The density of states near the Fermi level of WSi2 (I4/mmm) as a function of share of Si replaced by Ge

At which share of Si replaced by Ge does WSi2 (I4/mmm) reach a density of states near the Fermi level of 0.140 states/eV per atom, within 0.006 states/eV per atom? We answer this with r2SCAN+SOC calculations in the unnamed plane-wave code. Runs can only be done at 0, 25, 50, 75 and 100 %.

First, at 25 %: 0.127 states/eV per atom. The value is below the target. With only one point, the direction is unclear, so we try 50 % and get 0.155 states/eV per atom. No setting reaches the target. 25 % and 50 % are neighbours, and 0.140 states/eV per atom lies between their results, yet neither falls within the tolerance. The closest is 25 %, with 0.127 states/eV per atom, and a straight line between the two results meets the target at about 37 %.